Target: a longitudinal speed of sound of 4.987 km/s for Al5Ga3Sb8 (Cm), with a tolerance of 0.030 km/s. The setting to vary is the share of Sb replaced by As, and the calculations use PET-OMat-S+D3(BJ) in UPET 0.3.1. The settings available for the runs are 0, 12.5, 62.5 and 75 %, and no others.

We start at 12.5 % and get 4.483 km/s. That is too low. One run does not show which way to go, so a second run follows at 0 %. It gives 4.360 km/s. A linear estimate based on the last two runs gives 64 %. Next is 62.5 %, the closest available setting, with a result of 4.912 km/s. From the last two runs, a linear estimate points to 71 %. Rounding to the nearest available setting, we run at 75 % and obtain 5.073 km/s. No setting meets the tolerance. The target 4.987 km/s falls between 62.5 % and 75 %, two neighbouring settings, and the closer of the two is 62.5 % at 4.912 km/s. Interpolating linearly between them gives about 68 %.

The table below lists all runs described above, in the order in which they were made.

```
share replaced (%)	longitudinal speed of sound (km/s)
12.5	4.483
0	4.360
62.5	4.912
75	5.073
```